Question: at which strain along the line at right angles to a shortest lattice vector under uniaxial stress does the minimum direct gap of GeBi2Te2S2 (single layer) reach 1.017 eV, within 0.006 eV? Calculations with PBE in GPAW 26.7.0 are used to answer it. Only the following settings can be checked: 0, +0.8, +1.6 and +3.2 %.

Run 1 was made at 0 % and gave 1.067 eV.

The first run used the setting at one end of the range, and its value came out too high. Only settings on one side remain, so +1.6 % is next. It gives 1.015 eV. Since this is within tolerance, the search ends after two runs.